**Screening crystals of the Cu3Au type for a target minimum optical phonon frequency**

We want to find, among 11 crystals of the Cu3Au type, one whose minimum optical phonon frequency is 116.7 cm⁻¹ to within 1.0 cm⁻¹. Each candidate is calculated in turn with optB88-vdW in SIESTA 5.4.2.

The table below collects the mean nearest-neighbour distance for every candidate, taken from earlier calculations.

| candidate | mean nearest-neighbour distance (Å) |
|---|---|
| InAg3 | 3.003 |
| AlPt3 | 2.782 |
| CrPt3 | 2.772 |
| MgAg3 | 2.935 |
| Al3Ag | 2.906 |
| NiPt3 | 2.748 |
| Al3Rh | 2.758 |
| TiPt3 | 2.795 |
| Ag3Sn | 3.027 |
| FePt3 | 2.773 |
| Ag3Au | 2.938 |

Earlier results for crystals of the Cu3Au type show that those with a larger mean nearest-neighbour distance mostly have a lower minimum optical phonon frequency, and this guides which candidate to try next.

The search begins with InAg3, at 91.7 cm⁻¹.

Below target. The next choice is TiPt3, with a smaller mean nearest-neighbour distance of 2.795 Å. Its result is 91.8 cm⁻¹.

Because the result is too low, we choose NiPt3 next, whose mean nearest-neighbour distance of 2.748 Å is smaller. Its value is 116.6 cm⁻¹.

This is the crystal we were looking for, so the search ends here, after three runs.